Which of 9 crystals of space group P1 that contain selenium has a Debye temperature of 151 K, within 6 K? We calculate the Debye temperature with PET-OMat-S in UPET 0.3.1, one candidate at a time.

From earlier calculations, we already know the volume per atom of each candidate. They are listed here.

```
candidate      volume per atom (Å³)
GeSn2TeSe3                    28.41
Zn2HgSe3                      23.36
AlGaIn2Se3S3                  22.38
Na6B2Se5S                     24.04
Al2Ga2Se3S3                   24.48
Li2AlGaTeSe3                  25.45
Li2AlInSeS3                   22.53
Hf2Sn2TeSe4S3                 34.44
NaAgBi2P4Se12                 28.20
```

Among crystals of space group P1 that contain selenium, earlier results show that the Debye temperature is mostly lower when the volume per atom is larger. This guides our choice of candidate.

We start with Zn2HgSe3. The calculation gives 198 K. To bring the value down toward the target, we try Li2AlGaTeSe3, with a larger volume per atom of 25.45 Å³. The result is 237 K. The result for Li2AlGaTeSe3 moved away from the target, against the rule of thumb. So the volume per atom is not all that counts, and we go on with the search. We are above the target, so we go to GeSn2TeSe3, whose volume per atom of 28.41 Å³ is larger. This gives 150 K. We are now close enough to the target of 151 K, and this crystal is the one we wanted.